### Biaxial strain in the (11-20) plane required for a target band gap in KLaBrN (R3m)

This memo describes a search for the biaxial strain in the (11-20) plane at which KLaBrN (R3m) has a band gap of 3.140 eV, within 0.010 eV. Each run is a calculation with HSE06 in VASP. All calculations used structures that had been relaxed beforehand with PBEsol. Only the settings -0.8, 0, +0.8 and +1.6 % can be used for the calculations.

Starting at +1.6 %, the calculation gives 3.037 eV. The starting setting sat at the edge of what is available, and the value it produced is too low. That leaves only settings on one side. Running 0 % next gives 3.172 eV. With the target between the results at 0 % and +1.6 %, the run at +0.8 % comes next and gives 3.105 eV. Between 0 % and +0.8 %, two adjacent settings, the result passes through 3.140 eV, yet neither setting lands within the tolerance. The closest result is 3.172 eV, from 0 %. A linear estimate places 3.140 eV at roughly +0.38 %.